The aim here is to find the biaxial strain in the (100) plane at which ZrTiO4 (P2_1/m) attains a band gap of 2.787 eV, to within 0.005 eV. The answer comes from calculations with PBEsol, run in SIESTA. The atomic positions and cell shapes come from a prior relaxation at the PBE level. Calculations are available only at the following settings: -1.5, -0.75, 0, +0.75 and +1.5 %.

An initial run is made at +1.5 %, and it gives 2.738 eV. Since the first run already used an extreme setting and its result came out too low, there was no choice about the direction of the next step. That step was 0 %, with a result of 2.788 eV. The value is acceptably close to 2.787 eV, and no further runs are required.